**Finding the pressure that brings Co2Ge (P6_3/mmc) to a chosen mean nearest-neighbour distance**

To find where the mean nearest-neighbour distance of Co2Ge (P6_3/mmc) comes to 2.361 Å, within 0.001 Å, we vary the pressure and calculate each setting with PBE in VASP 6.6.1. Only the settings 0, 2, 4, 6 and 8 GPa are available for calculation.

Starting at 0 GPa, we get 2.374 Å. So far the result is too high, and physics points the way: pressure usually brings the atoms closer together. The search therefore tries 4 GPa and obtains 2.359 Å.

The results at 0 GPa and 4 GPa enclose the target. At 2 GPa, between the two, the value is 2.366 Å. The target of 2.361 Å lies between the results for 2 GPa and 4 GPa, two neighbouring settings, yet neither result falls within the tolerance. The closer one is 4 GPa, with 2.359 Å. A straight line between the two results reaches the target at about 3.4 GPa.